Using LDA in FLEUR, we searched for the biaxial strain in the (11-20) plane at which the effective hole mass of AlP (wurtzite) equalled 0.444 mₑ within 0.005 mₑ. The structures used here had first been relaxed with a different method, r2SCAN. Only -3.6, -2.4, -1.2 and 0 % were open to calculation, so the answer had to be chosen from among these values.

Starting at 0 %, we found 0.428 mₑ. With the first run at the end of the available range and its result too low, every remaining candidate lay on one side. We took −2.4 % next and obtained 0.465 mₑ. A straight line through the last two runs reached the target at about −1.0 %. The nearest available setting was −1.2 %, which gave 0.441 mₑ. The value was within the tolerance of the target, which ended the search.